**Searching crystals that contain oxygen for a wanted band gap**

Here the search runs over crystals, not settings: 10 crystals that contain oxygen, each calculated in turn with LDA in PySCF 2.15.1, until one has a band gap of 2.907 eV within 0.100 eV. The structures used here come from an earlier relaxation with PBE+D3(BJ), a different method.

Each candidate's mean atomic mass is already available:

```
candidate,mean atomic mass (u)
HfTiO4 (P-3m1),48.39
NbO2 (P6_3/mmc),41.63
Bi2SCl2O (P-4m2),89.49
Bi2SI2O (P-4m2),119.97
YScO3 (P3m1),36.37
MgSnO2 (P4mm),43.75
ScGaO3 (P3m1),32.54
ScAlO3 (P3m1),23.99
ScInO3 (P3m1),41.55
BiClO (P4/nmm),86.81
```

We can use a trend from earlier results: in crystals that contain oxygen, a higher mean atomic mass usually comes with a smaller band gap.

1. The first candidate is ScInO3, with a band gap of 1.061 eV.
2. Too low. We pick a crystal with a lower mean atomic mass, ScAlO3 (23.99 u), and get 3.464 eV.
3. From the last two results, a linear estimate gives a mean atomic mass of about 28.06 u. We take ScGaO3, the nearest remaining crystal at 32.54 u, and get 1.567 eV.

Here the search finds nothing. Going by the results and by the rule that guided the search, the mean atomic mass of the wanted crystal should lie between 23.99 u and 32.54 u. No untried candidate has a mean atomic mass in that range. Of all results, the one for ScAlO3 came closest, at 3.464 eV.